Which of 12 crystals of space group P4/mmm that contain platinum has a net spin moment per atom of 2.15 μB, within 0.05 μB? We calculate the net spin moment per atom one candidate at a time with PBEsol in SIESTA 5.4.2. Earlier calculations give the density of states near the Fermi level for every candidate, as the following table shows.

```
candidate    DOS within 0.2 eV of the Fermi level (states/eV per atom)
FeNi6Pt                                                           1.22
Fe4CoPt5                                                          0.74
Co2NiPt                                                           1.05
Fe6NiPt                                                           0.90
CrPt                                                              1.04
Mn5Co4Pt                                                          0.73
CoPt                                                              1.11
Fe5Ni4Pt                                                          0.64
Mn5Ni4Pt                                                          0.64
Fe3Ni4Pt                                                          0.70
Fe5Co2NiPt2                                                       0.78
Fe5Ni3Pt2                                                         0.70
```

Earlier results for crystals of space group P4/mmm that contain platinum show that those with a higher density of states near the Fermi level mostly have a smaller net spin moment per atom. We use this to guide the choice.

The first candidate is Fe4CoPt5, and its net spin moment per atom comes out as 1.52 μB. The value falls short, and Mn5Ni4Pt (density of states near the Fermi level 0.64 states/eV per atom, which is lower) comes next, giving 2.16 μB. The search therefore ends with this crystal as the one we are looking for.